### Finding the pressure at which Ba2ZnMoO6 (Fm-3m) has the wanted minimum direct gap

For Ba2ZnMoO6 (Fm-3m), the task is to tune the pressure until the minimum direct gap is 2.40 eV, within 0.01 eV. Each setting is calculated with PBE in the unnamed plane-wave code. Only the settings 0, 4, 8, 12 and 16 GPa are available for runs.

A first run at 0 GPa yields 2.35 eV. The first run already used the setting at the end of the range, and its value came out too low. Only settings on one side remain, so the next run used 8 GPa, which gave 2.45 eV. From a linear estimate through the last two points, the target lies near 4.0 GPa. We ran the closest available setting, 4 GPa, and obtained 2.40 eV. That meets the target of 2.40 eV within the tolerance, which ends the search after three runs.